At which pressure does MnCdFePb (P4mm) have a net spin moment per atom of 1.48 μB? A deviation of up to 0.01 μB is accepted. The search uses PBEsol calculations run in GPAW 26.7.0. Runs are possible only at the following settings: 0, 1.5, 3, 4.5 and 6 GPa.

Run 1: 0 GPa. Result: 1.50 μB.

Step one took the extreme setting. The value came out too high. This leaves settings on a single side. 3 GPa is chosen next. The result is 1.46 μB.

The last two results define a straight line. It meets the target near 1.5 GPa. The next run is at 1.5 GPa, the nearest available setting, and gives 1.48 μB.

The condition is fulfilled. No further runs are needed.